The question for this entry: at which biaxial strain in the (001) plane does the volume per atom of BaLaPbPO6 (F-43m) reach 14.185 Å³, within 0.020 Å³? We answer it with CHGNet 0.3.0 calculations in the chgnet package. Calculations can be done at 0, +1, +2 and +3 %, and at no other setting.

At 0 % the result is 14.040 Å³. The current result is too low. It helps to recall that stretching a crystal usually gives it more volume. Following that, we moved to +2 %, with a result of 14.317 Å³. A linear estimate from the last two runs points to about +1.0 %. We run at the closest available setting, +1 %, and get 14.181 Å³. That is within the tolerance, so the search ends here.

For reference, here are all the runs from this entry, in the order they were done.

| strain (%) | volume per atom (Å³) |
|---|---|
| 0 | 14.040 |
| 2 | 14.317 |
| 1 | 14.181 |